Which biaxial strain in the (11-20) plane gives In2SbP (P3m1) a volume per atom of 31.317 Å³, within 0.020 Å³? Runs with MACE-MPA-0 in MACE settle it. Runs are possible only at the following settings: -0.5, 0, +0.5 and +1 %.

Starting at 0 % gives 31.151 Å³. The value so far is too low. Since stretching a crystal usually gives it more volume, the next setting is +1 %. It gives 31.486 Å³. By a straight line through the last two points, the target lies at about +0.50 %. +0.5 % is the nearest setting and gives 31.317 Å³. This is within the tolerance of the target, so the search ends.